### Screening crystals of three elements for a given formation energy

Here is how I searched 11 crystals of three elements for a formation energy of -1.6935 eV/atom, to within 0.1000 eV/atom. Each candidate was calculated separately with r2SCAN in VASP 6.6.1.

Earlier calculations give the mean nearest-neighbour distance for each candidate, as follows:

```
candidate	mean nearest-neighbour distance (Å)
ScNbO4 (P-4m2)	2.0102
HfPbO3 (R3m)	2.1106
MgFe3O4 (Pm-3m)	2.1291
ScGa3O6 (Cm)	1.9224
AlGa2As3 (P6_3mc)	2.4531
AlIn2As3 (P3m1)	2.5441
LuCuO3 (cubic perovskite)	2.0182
Mg3AsP (Cmme)	2.6055
SrAs2C (R-3m)	2.1176
NbSiO4 (P2)	1.6877
In3AsP2 (Pmn2_1)	2.5694
```

Among crystals of three elements, a larger mean nearest-neighbour distance has mostly gone with a higher formation energy in earlier results. I let that steer which candidate to try.

The first candidate was AlGa2As3. Its formation energy is -0.5048 eV/atom.

That was too high. I tried MgFe3O4 next, with a mean nearest-neighbour distance of 2.1291 Å, which is smaller, and found -1.6726 eV/atom.

That makes this the crystal I was after, matching -1.6935 eV/atom closely enough.